Screening crystals that contain iron for a target density

The target was a density of 7.4 g/cm³, within 0.4 g/cm³, and the candidates were 13 crystals that contain iron. I calculated them one at a time with SevenNet-0 in SevenNet. Here is the mean atomic mass for each candidate, which was known beforehand.

```
candidate                  mean atomic mass (u)
FeCoPt2 (Pmmm)                            126.2
Cr2FeS4 (spinel)                           41.2
Fe6SiGeB (P-6)                             49.6
FePd6Sb (P4/mmm)                          102.0
MnFe2Ni2Pt3 (Pmm2)                        108.7
Fe3Ni (C2/m)                               56.6
LaFeO3 (cubic perovskite)                  48.6
MnGaFeAs (P2_1)                            63.9
Fe3NiB4 (Pm)                               33.7
ZnFeCo2 (Heusler)                          59.8
HfFeIr6 (Fm-3m)                           173.5
FeRuBi2O6 (P4/mmm)                         67.1
GaFe6Sn (P4/mmm)                           65.4
```

For crystals that contain iron, a higher mean atomic mass had mostly gone with a higher density in earlier results. I chose candidates with that in mind. My first pick was MnGaFeAs, with a result of 8.0 g/cm³. That was too high, so I took a crystal with a lower mean atomic mass next: Fe3Ni, with a mean atomic mass of 56.6 u. It gave 8.1 g/cm³. The step to Fe3Ni led away from the target, against expectation, so the mean atomic mass did not tell the whole story. The search continued. Since the value was too high, I went for Fe6SiGeB, with a lower mean atomic mass of 49.6 u. It came out at 7.6 g/cm³. Since that was close enough to 7.4 g/cm³, this crystal was the one sought.